To find the share of Sn replaced by Pb at which Sn (I4_1/amd) has a volume per atom of 28.16 Å³ (within 0.20 Å³), I ran a series of PBEsol+SOC calculations with VASP. The choice is restricted to 0, 25, 50, 75 and 100 %, since those are the only settings at which runs can be made.

At 100 %, the first result is 31.43 Å³. The first run used the setting at the very end of the range, and its result was too high, so the search continued with the settings on the only side left, beginning with 75 %. It gave 30.38 Å³. A linear estimate from the last two results points to roughly 22 %. Running at 25 %, the nearest setting to that, gives 28.19 Å³. That falls within the tolerance, so no further runs are needed.

The table below lists every run from the steps above, in the order they were carried out.

| share replaced (%) | volume per atom (Å³) |
|---|---|
| 100 | 31.43 |
| 75 | 30.38 |
| 25 | 28.19 |